In this section I look among 15 crystals that contain tungsten for one whose density is 5.8 g/cm³, to within 0.4 g/cm³. Each candidate was calculated in turn with LDA, using VASP.

The following table shows the mean atomic mass for each candidate, known in advance.

| candidate | structure | mean atomic mass (u) |
|---|---|---|
| ZrHfW2O10 | P1 | 57.0 |
| PdWSi | P-62m | 106.1 |
| TaNbWP3 | P3m1 | 91.8 |
| Ta3WC4 | C2/c | 96.8 |
| Ta3W | Fm-3m | 181.7 |
| WMoO6 | P4mm | 47.0 |
| Al5AgWMo | P4/mmm | 65.3 |
| W7Mo | P-4m2 | 172.9 |
| HfW3Si5 | Cm | 96.7 |
| Zr2HfWSi4 | Pm | 82.1 |
| Ta2W2Mo2As5P | Cm | 110.6 |
| W2TeS3 | P3m1 | 98.6 |
| Ti3WC4 | I4/mmm | 46.9 |
| WSi2 | P6_222 | 80.0 |
| TiWN2 | R-3m | 64.9 |

To choose among the candidates, I rely on a trend seen in earlier results for crystals that contain tungsten: where the mean atomic mass is higher, the density is mostly higher as well.

1. The first candidate is W7Mo, with a density of 18.4 g/cm³.
2. This is too high, so I turned to a crystal with a lower mean atomic mass: WMoO6, whose mean atomic mass is 47.0 u. It gives 5.7 g/cm³.

This crystal is the one sought, and two runs were enough to find it.